# Mg2CdAg (Heusler): setting the mean nearest-neighbour distance by varying the pressure

The question is at which pressure the mean nearest-neighbour distance of Mg2CdAg (Heusler) reaches 2.8199 Å, within 0.0040 Å. This is answered by calculations with revPBE+D3(BJ) in Quantum ESPRESSO 7.5. Calculations can be carried out at 0, 2, 4 and 8 GPa only.

A first calculation was made at 0 GPa, giving 2.8690 Å. The value so far is too high. Since pressure usually brings the atoms closer together, the next run uses 2 GPa, which gives 2.8424 Å.

A linear estimate from the last two runs puts the target at about 3.7 GPa. The closest setting available, 4 GPa, was used and gives 2.8193 Å. With this, the tolerance is satisfied and the search was stopped.

A summary of all runs, in the order of execution, is given here.

```
pressure (GPa)  mean nearest-neighbour distance (Å)
0                                            2.8690
2                                            2.8424
4                                            2.8193
```